The band gap of Ca2MgP2H4O10 (P-1) is to be brought to 5.390 eV, within 0.010 eV, by choosing the biaxial strain in the (001) plane. Calculations use PBEsol in Quantum ESPRESSO. Only the settings -2, -1, 0, +1 and +2 % are available for calculation.

Starting at 0 %, the result is 5.562 eV. The result is above the target. A second run at -2 % is needed to find the direction. It gives 5.694 eV.

A straight line through the last two runs reaches the target at about +2.6 %. The nearest available setting is +2 %, which gives 5.396 eV. The deviation from 5.390 eV is within the tolerance. In total, the search took three runs.